At which strain along [0001] under uniaxial stress does the effective electron mass of ScAl2N3 (P3m1) come to 1.34 mₑ, within 0.01 mₑ? This question is addressed by PBEsol calculations performed with VASP 6.6.1. The settings considered here are limited to 0, +1, +2 and +3 %.

The first calculation, at 0 %, gives 1.06 mₑ. With the extreme setting yielding an insufficient value in the first run, the remaining candidates all lie on a single side. The subsequent calculation at +1 % returns 1.14 mₑ. A linear estimate based on the last two runs places the target near +3.5 %. The closest setting available is +3 %, which yields 1.34 mₑ. The result agrees with 1.34 mₑ to within the tolerance, so the search ends here, after three runs in total.